We run CP2K 2026.2 with PBE on ZrTaGe2 (Pmm2) and change the pressure until the lattice parameter c lands on 5.385 Å, within 0.007 Å. The settings we can actually compute are 0, 2.5, 5 and 10 GPa, and that is the full list.

Running first at 0 GPa, we get 5.427 Å. Right now we are too high. Here the physics helps: pressure usually shortens the lattice parameters. That points us to 2.5 GPa, which gives 5.389 Å. Close enough: the result sits within the tolerance, so the search ends here.